Among 11 crystals that contain magnesium, we look for one whose mean nearest-neighbour distance comes to 2.9050 Å, allowing 0.0300 Å. The mean nearest-neighbour distance is obtained with r2SCAN in the unnamed code, candidate by candidate. The following table gives the mean atomic mass, known already, for all candidates.

```
candidate  structure  mean atomic mass (u)
MgPbSeS       P4/mmm                    86
MgVO2           C2/m                    27
MgZrO3           R-3                    33
MgCd7O8         P3m1                    59
MgAgN       P6_3/mmc                    49
Mg2Ni3P         R-3m                    43
Mg3HgTe4       P-43m                    98
MgTi       CsCl type                    36
MgAg3       P6_3/mmc                    87
MgCd3S4        I-42m                    61
MgNbMo2         P2/m                    77
```

For crystals that contain magnesium, earlier results link a higher mean atomic mass to a larger mean nearest-neighbour distance in most cases. The choice of the next candidate follows this rule.

The search starts with MgCd3S4. Its mean nearest-neighbour distance is 2.4860 Å. With the last value too low, MgPbSeS is taken next, as its mean atomic mass (86 u) is higher. The calculation yields 2.8542 Å. The linear estimate from the last two results is a mean atomic mass of about 89 u. Closest to this among those left is MgAg3 at 87 u, giving 2.9085 Å. The crystal sought is therefore this one, found within the tolerance of the target after three runs.